For Be (hcp), the share of Be replaced by Mg is changed until the density is 1.894 g/cm³, within 0.002 g/cm³. All runs are done with PBEsol in VASP. Only the values 0, 12.5, 50, 75 and 100 % can be sampled in the calculations.

We start at 0 %. The result is 1.905 g/cm³. Run one used the outermost setting, and the value came out too high. The remaining settings are all on one side. The search moved to 12.5 %. This run gave 1.895 g/cm³. This result lies close enough to the target of 1.894 g/cm³. The search stops after two runs.